## SnS2 (single layer): film height against biaxial strain in its plane

Which biaxial strain in its plane gives SnS2 (single layer) a film height of 2.831 Å, within 0.008 Å? This is found by calculation, with PET-MAD-S 1.6 in UPET 0.3.1. No setting other than 0, +1.5, +3 and +4.5 % can be run.

A first run is made at 0 %. It gives 2.927 Å. +1.5 % comes next and gives 2.888 Å. The opening run, made at the end of the range, came out too high, which left only one direction to search. A straight line through the last two runs reaches the target at about +3.7 %. The nearest available setting, +3 %, gives 2.849 Å. Still short of the target, so the search continues in the same direction to +4.5 %, giving 2.809 Å. No available setting reaches 2.831 Å within the tolerance. The target sits between the neighbouring settings +3 % and +4.5 %, and a straight line between their results meets it at about +3.7 %. The nearer of the two is +3 %, which gives 2.849 Å.